## Finding the thickness of a film with (010) faces at which AlBN2 (Pmc2_1) reaches a target ionisation energy

Calculations with r2SCAN in VASP 6.6.1 were used to determine the thickness of a film with (010) faces at which AlBN2 (Pmc2_1) attains an ionisation energy of 5.405 eV, within 0.004 eV. Only the settings 5, 10.1, 15.1 and 20.1 Å are accessible in the present set of runs.

We started at 5 Å, which gives 6.305 eV. 10.1 Å was tried next, because the first run, made at the end of the range of settings, gave a value that was too high and left candidates on one side only. It gave 5.407 eV. Since this result is within the tolerance, no further runs were needed. In total, the search took two runs.